## Matching a required shear modulus within a set of crystals of four elements

Aim: among 10 crystals of four elements, find one with a shear modulus of 12.82 GPa (tolerance 3.00 GPa). Each candidate is calculated in turn with MACE-MPA-0+D3(BJ), using MACE.

Mean nearest-neighbour distance for each candidate, from earlier calculations:

```
candidate    structure  mean nearest-neighbour distance (Å)
MgAg2GeS4         Ama2                                2.321
YSc7In4N12        I4mm                                2.241
Ga2In2Sb3As       Pmm2                                2.626
In4TeSe2S          R3m                                2.676
Na2ZnSiO4       C222_1                                1.843
Si3GeN4O2           P1                                1.686
ScZn3InO6          R3m                                2.012
Ga5SbAs2P2         R3m                                2.413
AlIn5WO12           P1                                1.988
SiGeSnN4            Pm                                1.850
```

Past results for crystals of four elements: where the mean nearest-neighbour distance is larger, the shear modulus is mostly lower. Choosing candidates on that basis. For SiGeSnN4, taken first, the calculated shear modulus is 38.00 GPa. That is above the target. Moved to a larger mean nearest-neighbour distance with ScZn3InO6, at 2.012 Å. Result: 44.83 GPa. The result for ScZn3InO6 runs counter to the rule and away from the target, which shows the mean nearest-neighbour distance is not all that matters. The search goes on. Result above target. Next candidate MgAg2GeS4, whose mean nearest-neighbour distance of 2.321 Å is larger. It gives 12.79 GPa. Match found: this is the crystal that was looked for. Search closed.